# A chosen band gap sought among crystals that contain aluminium

Sought among 9 crystals that contain aluminium: a band gap of 3.02 eV, within 0.10 eV. Candidates are calculated one at a time with RPBE in GPAW 26.7.0. Crystal structures relaxed with r2SCAN before these calculations. Candidates and their known mean atomic mass:

| candidate | structure | mean atomic mass (u) |
|---|---|---|
| Al3InAs2P2 | P1 | 50.9 |
| AlIn5P6 | Cm | 65.6 |
| AlGaIn4As6 | Cm | 83.8 |
| AlGa3O6 | R3 | 33.2 |
| ScAlO3 | Cm | 24.0 |
| AlIn3As2P2 | P1 | 72.9 |
| TiAlWC | P6_3mc | 67.7 |
| AlPt | P2_13 | 111.0 |
| AlGaIn2S6 | P-6m2 | 51.9 |

The search is guided by earlier results for crystals that contain aluminium: where the mean atomic mass is higher, the band gap is mostly smaller.

Starting with AlGaIn4As6: band gap 0.15 eV. Below the target, so a lower mean atomic mass is tried next. ScAlO3, at 24.0 u, gives 3.08 eV. Match found after two runs: this crystal meets 3.02 eV within tolerance.